Among 8 crystals that contain barium, we look for one with a shear modulus within 2 GPa of 29 GPa. Calculations with SevenNet-0 in SevenNet are run for one candidate at a time.

Earlier calculations give the mean nearest-neighbour distance of each candidate, as listed in the table below.

```
candidate   structure  mean nearest-neighbour distance (Å)
BaSrCoNiO5       Pmmm                                2.058
Ba3NbSn2O9      P-3m1                                2.256
Ba2AuPtAs2      P-6m2                                2.889
Ba2TaRuO6       Fm-3m                                2.201
Ba2TiTaO6      P4/mmm                                2.189
Ba3SrCa2O6      P-62m                                2.576
KBa4Bi3O       I4/mcm                                2.975
Ba4CaO5        I4/mmm                                2.563
```

For crystals that contain barium, earlier results show that mean nearest-neighbour distance and shear modulus mostly move in opposite directions: a larger mean nearest-neighbour distance usually means a lower shear modulus. The choice follows from this.

For the first candidate, Ba3NbSn2O9, the calculation gives 70 GPa.

Since the value is too high, we choose Ba2AuPtAs2, whose mean nearest-neighbour distance is larger, at 2.889 Å. Its result is 19 GPa.

To bring the value up, we pick a crystal whose mean nearest-neighbour distance is smaller: Ba3SrCa2O6, at 2.576 Å. The result is 29 GPa.

The search is therefore complete after three runs, and this crystal is the answer.